At which pressure does Ca2SbPO6 (Fm-3m) reach a band gap of 2.041 eV, within 0.005 eV? This is determined by calculations with PBE in CP2K. The data set contains runs at 0, 4, 8 and 12 GPa and at no other settings.

The search starts at 0 GPa, which gives 2.005 eV.

After the first run, at a boundary setting, the value fell short of the target. The search continues on the one remaining side with 4 GPa, which yields 2.041 eV. This value meets the target within the tolerance, and the search is finished after two runs.